At which pressure does the mean nearest-neighbour distance of PdS (P4_2/m) reach 2.2818 Å, within 0.0030 Å? Calculations with r2SCAN in VASP 6.6.1 answer this. Calculations can only be carried out at the following settings: 0, 3, 6 and 12 GPa.

A first run is made at 6 GPa, and it gives 2.3077 Å.

The value so far is too high. Since pressure usually brings the atoms closer together, the next setting to try is 12 GPa, which gives 2.2803 Å.

No more runs are needed, since this result is within the tolerance of the target.

An interpolation between the runs places exactly 2.2818 Å at about 11.67 GPa.